# Biaxial strain in the (001) plane needed for a given mean nearest-neighbour distance in NaAg4Br5 (C2/m)

At what biaxial strain in the (001) plane is the mean nearest-neighbour distance of NaAg4Br5 (C2/m) equal to 2.8936 Å, within 0.0030 Å? MACE-MPA-0 calculations in MACE 0.3.16 give the answer. The available settings are 0, +0.8, +1.6 and +2.4 %, and no others can be run.

Starting at 0 % gives 2.9287 Å.

Starting at the extreme setting left a value that is too high. Every remaining setting lies on one side. The next run uses +1.6 % and gives 2.8955 Å. The result lies within the tolerance, so no further run is needed.